Finding the pressure that gives Ca3TiAs2C (P-6m2) a chosen lattice parameter a

Task: find the pressure at which Ca3TiAs2C (P-6m2) has a lattice parameter a of 3.6971 Å, give or take 0.0040 Å. Each run uses SevenNet-l3i5 in SevenNet 0.13.0. Bear in mind that the runs are limited to 0, 1, 2 and 4 GPa.

To begin, we take 2 GPa. This yields 3.6585 Å. The current value is too low. It is known that pressure usually shortens the lattice parameters. This points towards 1 GPa, which gives 3.6778 Å. From the last two runs, a linear estimate gives roughly 0.0 GPa. The closest setting we can use is 0 GPa. There the value is 3.6980 Å. That lies within the tolerance. The search is complete after three runs.

All of these runs are collected in the following table. They appear in the order they were carried out.

<table>
<tr><th>pressure (GPa)</th><th>a (Å)</th></tr>
<tr><td>2</td><td>3.6585</td></tr>
<tr><td>1</td><td>3.6778</td></tr>
<tr><td>0</td><td>3.6980</td></tr>
</table>